# Setting the strain normal to the plane of Si3Ge2 (R3m) through the choice of biaxial strain in the (0001) plane

At which biaxial strain in the (0001) plane does the strain normal to the plane of Si3Ge2 (R3m) reach 0.513 %, within 0.090 %? PBE calculations in VASP answer this. Only -2.4, -1.2, +1.2 and +2.4 % are available as settings for the runs.

A first calculation at +1.2 % yields -0.423 %.

The value so far is too low. Since a crystal that is stretched in a plane usually gets thinner across it, the next setting is -1.2 %, which gives 0.458 %. The result is close enough to 0.513 %, and the search ends here.